### Searching crystals of space group Pmmn for a target minimum direct gap

Which of 13 crystals of space group Pmmn has a minimum direct gap of 3.330 eV, to within 0.070 eV? The minimum direct gap is calculated for one candidate at a time, with r2SCAN in VASP 6.6.1.

From previous calculations we already know the mean nearest-neighbour distance of each candidate. These values are collected in the following table.

| candidate | mean nearest-neighbour distance (Å) |
|---|---|
| K3AuGe4 | 2.840 |
| HfTiO4 | 1.974 |
| ZrTiO4 | 1.986 |
| Cs3AgGe4 | 2.962 |
| Cs3CuGe4 | 2.921 |
| Nb2O5 | 1.857 |
| Mg2SeS | 2.621 |
| ZnSnO2 | 2.136 |
| MgCdO2 | 2.143 |
| ZrHfS4 | 2.526 |
| Cs3AuGe4 | 2.968 |
| ScInN2 | 2.258 |
| ZrTiS4 | 2.418 |

To guide the choice, we rely on earlier results for crystals of space group Pmmn: where the mean nearest-neighbour distance is larger, the minimum direct gap is mostly smaller.

First, Cs3AuGe4 is calculated, giving a minimum direct gap of 1.193 eV. This is too low, so the next candidate should have a smaller mean nearest-neighbour distance: Nb2O5, with 1.857 Å. It gives 3.375 eV. This crystal meets the requirement, so no further candidates need to be checked.